A value of the strain along [001] under uniaxial stress is sought for which HfTi2Nb3N6 (C2/m) has a uniaxial stress of −2.101 GPa, within 0.400 GPa. The uniaxial stress is calculated with SevenNet-0 using SevenNet 0.13.0. Runs are limited to the following settings: -2, -1, +1 and +2 %.

The first run, at −2 %, gives −3.500 GPa. The current value being too low, the next setting is taken on the side indicated by the fact that more stretching needs more tensile stress. At −1 %, −1.871 GPa is found. The target of −2.101 GPa is thus reached within the tolerance, and the search ends here. From interpolation between the runs, about −1.14 % is estimated for exactly −2.101 GPa.